Ionisation energy among films with (001) faces

Goal: an ionisation energy of 6.020 eV, within 0.200 eV. Candidates: 12 films with (001) faces. Method: HSE06 in VASP, one candidate per run. The crystal structures were relaxed beforehand with a different method, PBE. The band gap of every candidate is known from earlier calculations. Here they are.

```
candidate         crystal structure                    film  band gap (eV)
ZrSiO4(001)                  I4_1/a                  13.3 Å          5.716
ScN(001)                  rock salt                  13.6 Å          0.980
Ru2Sb2TeS(001)                 P2_1                  12.0 Å          0.154
Ru2SiGe(001)                   P2_1                   9.7 Å          0.415
HfSi2O6(001)                      –  8 Å, Hf at the surface          2.148
TlI(001)                  rock salt                   7.1 Å          3.539
GeSnO4(001)                    P2/c                   7.6 Å          2.308
Rb2KF3(001)                       –  8 Å, Rb at the surface          6.073
Zr3Ti3Se4O8(001)                  –  8 Å, Se at the surface          1.928
TiO2(001)                  I4_1/amd                  12.1 Å          2.788
Ge(001)                     diamond        11.5 Å, H-capped          1.518
GaN(001)                  rock salt                   6.4 Å          0.612
```

We choose by band gap. For films with (001) faces, a larger band gap has mostly gone with a higher ionisation energy.

1. Start with Ru2Sb2TeS(001). The result is 4.220 eV.
2. The value is too low. A larger band gap should help, so we try HfSi2O6(001) (2.148 eV). It gives 3.593 eV.
3. The result for HfSi2O6(001) moved away from the target. This goes against the rule of thumb. So the band gap is not all that counts. The search goes on. Since the value is below the target, I choose ZrSiO4(001), whose band gap is larger at 5.716 eV. Its result is 8.565 eV.
4. Linear estimate for the band gap: about 3.890 eV. Nearest remaining candidate: TlI(001), with 3.539 eV. Result: 5.901 eV.

So this is the crystal we wanted. It meets 6.020 eV.